The task was to find the strain along [0001] under uniaxial stress at which the band gap of Mg3ZnO4 (R-3m) reached 3.184 eV, within 0.005 eV. This was determined with PBEsol calculations in SIESTA. Only the settings -0.5, 0, +0.5 and +1 % were available for runs.

At +0.5 %, the initial run yielded 3.223 eV.

This was too high. With only one run, the direction was not yet known, so a second run was made at −0.5 %. It gave 3.292 eV.

The last two runs, joined by a straight line, indicated about +1.07 %. At +1 %, the closest available, the result was 3.185 eV.

This was within the tolerance, and the search ended after three runs.

All runs from the steps above were collected in the table below, earliest first.

| strain (%) | band gap (eV) |
|---|---|
| 0.5 | 3.223 |
| −0.5 | 3.292 |
| 1 | 3.185 |